# Picking a crystal from crystals that contain titanium by its density

Among 12 crystals that contain titanium, I wanted one with a density of 7.903 g/cm³, to within 0.100 g/cm³. The density was calculated with PBEsol in the unnamed code for one candidate at a time. Known mean atomic mass of the candidates:

| candidate | mean atomic mass (u) |
|---|---|
| TiTa3Si8 (C222) | 67.9 |
| Ti2CuRh (P4/mmm) | 65.5 |
| Ti3MoN4 (Cmmm) | 36.9 |
| ZrTi2Pb3O9 (P4mm) | 63.5 |
| Ti3SiCN3 (P4mm) | 28.2 |
| Sr2HfTiO6 (Fm-3m) | 49.8 |
| Sr3Zr2TiO9 (Cmmm) | 42.5 |
| HfTi4N4 (I4/m) | 47.3 |
| Ti6Si2B (P-62m) | 39.4 |
| LaTiGa4 (P6/mmm) | 77.6 |
| TiCu3 (Fm-3m) | 59.6 |
| Hf2TiSi3 (P-3m1) | 81.5 |

In earlier results for crystals that contain titanium, the density is mostly higher when the mean atomic mass is higher. This trend guides the choice. I started with HfTi4N4, which gives 7.313 g/cm³. That is too low, so next is a crystal with a higher mean atomic mass: TiCu3, with 59.6 u. It gives 7.967 g/cm³. That matches the target of 7.903 g/cm³ within the tolerance, so this crystal is the one, found after two runs.